Target: a band gap of 2.98 eV, within 0.20 eV, among 12 crystals of space group C2 that contain oxygen. Each candidate is calculated separately with PBEsol in VASP.

Values of the formation energy from earlier calculations are given for each candidate in the table below.

| candidate | formation energy (eV/atom) |
|---|---|
| SnC2O6 | -1.16 |
| SiGeS2O2 | -1.34 |
| TaNbAl2O8 | -2.94 |
| KInP2O7 | -2.20 |
| Cu5Au3O4 | -0.23 |
| Sc2TaNbGe4O16 | -2.48 |
| Rb2Ag2SiGeO6 | -1.58 |
| FeCuP2O7 | -1.78 |
| HfSi4GeO12 | -2.75 |
| Zn2CuO3 | -1.10 |
| Ga3AsP2O12 | -1.99 |
| CdSi2PbO7 | -2.02 |

The selection uses a trend seen in earlier results for crystals of space group C2 that contain oxygen: a higher formation energy mostly comes with a smaller band gap. The first candidate is Rb2Ag2SiGeO6. Its band gap comes out as 1.42 eV. The result is too low. Sc2TaNbGe4O16, with a lower formation energy of -2.48 eV/atom, follows and gives 2.98 eV. This meets the target within the tolerance, and the search among the crystals ends here.